**Finding the biaxial strain in the (001) plane that gives CaLi2GeO4 (I-42m) a chosen minimum direct gap**

At what biaxial strain in the (001) plane does the minimum direct gap of CaLi2GeO4 (I-42m) come to 4.122 eV, give or take 0.010 eV? This search answers the question with PBE calculations run in CP2K. Runs are available at 0, +1.5, +3 and +4.5 % and at no other settings.

Starting at 0 %, we get a result of 4.196 eV. With the first run at a limit of the range and its value too high, the remaining choices all lie on one side. The run at +3 % yields 4.050 eV.

Drawing a straight line through the last two points puts the target near +1.5 %. We run the closest available setting, +1.5 %, and obtain 4.121 eV. The target is reached at +1.5 %, where the result is 4.121 eV. In total the search needed three runs.